Which biaxial strain in the (010) plane gives ZnAl6SiN8 (Pm) the band gap we want?

Calculations with PBE+D3, run in SIESTA, are used here to find the biaxial strain in the (010) plane that brings the band gap of ZnAl6SiN8 (Pm) to 3.64 eV within 0.01 eV. Structural relaxation was done beforehand, with PBE. The search is confined to -1.5, -0.75, 0, +0.75 and +1.5 %, as these are the only settings at which runs can be made.

At 0 %, the starting point, the result is 3.55 eV. This lies below the target. A second run at -0.75 % is needed to find the direction, and it gives 3.60 eV. Drawing a straight line through the last two results points to roughly -1.35 %. The closest setting on offer, -1.5 %, yields 3.65 eV. With that, the target of 3.64 eV is met within the tolerance after three runs.